r2SCAN+D3(BJ) calculations in VASP are used to find the biaxial strain in the (001) plane at which the strain normal to the plane of MgO (rock salt) equals 1.43 % to within 0.10 %. Runs are available at -2.4, -1.2, +1.2 and +2.4 % and at no other settings.

At -1.2 %, the starting point, the calculation yields 0.69 %. The value obtained so far is too low. Since a crystal that is stretched in a plane usually gets thinner across it, the next run uses -2.4 %, which gives 1.43 %. This is within the tolerance, so the search is complete.